A crystal among crystals that contain sulfur with the target band gap

The question was which of these 10 crystals that contain sulfur reaches a band gap of 2.922 eV, give or take 0.080 eV. I worked through them one by one with MS2 in GPAW. I should mention that the geometries were relaxed beforehand with PBEsol.

I already had the mean atomic mass for all of them:

```
candidate       structure  mean atomic mass (u)
Cd2SeS              P-4m2                 83.96
Cd2Hg6Se3S5          P3m1                114.10
Hg2SeS              P-4m2                128.05
CdS           zinc blende                 72.23
Li3AlGa2S3O3           P1                 27.62
PbS             rock salt                119.63
AlCo3SnS2            R-3m                 55.23
MgZn2CdS4            P3m1                 49.46
Ag2AuAsS4           P-42m                 76.98
CoAsS               P2_13                 55.30
```

For crystals that contain sulfur, previous results suggest that a higher mean atomic mass tends to mean a smaller band gap, and I picked candidates accordingly. The first candidate was Cd2SeS. Its band gap is 1.129 eV. As the last result was too low, the search moved to a lower mean atomic mass and took Li3AlGa2S3O3 (27.62 u), giving 2.881 eV. So this is the crystal I was looking for, and I stopped after two runs.